Searching crystals that contain zirconium for a given formation energy

The question is which of 9 crystals that contain zirconium has a formation energy of -0.474 eV/atom, within 0.100 eV/atom. I calculated the formation energy with SevenNet-l3i5 in SevenNet, one candidate at a time.

These are the mean nearest-neighbour distance values from earlier calculations, one per candidate:

```
candidate            mean nearest-neighbour distance (Å)
ZrTiSi2O8 (I-4m2)                                 1.7143
ZrHf2SiO8 (Pmm2)                                  1.9879
ZrNbCN (P3m1)                                     2.2679
ZrHfSi2O8 (P2)                                    1.7943
Zr10AlIn6Sn (P-31m)                               2.9466
ZrTaNb2N4 (Pmm2)                                  2.2163
Zr3GeO8 (Immm)                                    2.0060
PbZrO3 (R3m)                                      2.1317
Zr2TiN3 (Immm)                                    2.2169
```

For crystals that contain zirconium, earlier results suggest that those with a larger mean nearest-neighbour distance mostly have a higher formation energy too. That helps narrow down which candidate to try. First up: ZrTiSi2O8, with a formation energy of -2.915 eV/atom. Too low means going to a larger mean nearest-neighbour distance. For Zr2TiN3 (mean nearest-neighbour distance 2.2169 Å) the result is -1.681 eV/atom. The value falls short, so the search moves to a larger mean nearest-neighbour distance. ZrNbCN, with 2.2679 Å, comes out at -1.051 eV/atom. That's below the target. Next is Zr10AlIn6Sn, whose mean nearest-neighbour distance is larger at 2.9466 Å, and it gives -0.352 eV/atom. After four runs, I have to report that the search came up empty. The results and the search rule both point to a mean nearest-neighbour distance somewhere between 2.2679 Å and 2.9466 Å, and there's no untried candidate in that interval. Zr10AlIn6Sn's value of -0.352 eV/atom was the nearest we got.